# Matching a required density among crystals of three elements

Among 15 crystals of three elements, which one reaches a density of 6.3 g/cm³ within 0.1 g/cm³? PBE calculations in VASP test one candidate at a time. Known values of the mean atomic mass for all candidates:

```
candidate  structure  mean atomic mass (u)
Al3CoRu2       P-3m1                 57.00
Ga2SeS3         P4mm                 52.43
LiMg2Sn2       P-3m1                 58.59
Zr2TaGe2      P4/mmm                101.73
K3TaO3           P-1                 49.46
GeSn2Se3      I4/mmm                 91.16
RbGeBr2        P-6m2                 79.48
Al2GaAs3        P3m1                 58.08
Sc2SnSe5      I4/mmm                 75.43
MgCd3Se4       Im-3m                 84.68
SmAgTe2         R-3m                128.36
BaNi2P2       I4/mmm                 63.33
SnPbO2        P2_1/m                 89.48
Ca2SiSe6       Fm-3m                 64.67
CdZnS2        Pna2_1                 60.48
```

Earlier results for crystals of three elements show that those with a higher mean atomic mass mostly have a higher density. This guides the choice among the candidates.

1. First comes Ga2SeS3. Its density is 3.9 g/cm³.
2. This is too low, so the next candidate has a higher mean atomic mass: GeSn2Se3, at 91.16 u. It gives 5.0 g/cm³.
3. Too low, so the search moves to a higher mean atomic mass. The choice is Zr2TaGe2, with 101.73 u, which gives 6.2 g/cm³.

This is the crystal that was looked for, and the search stops here.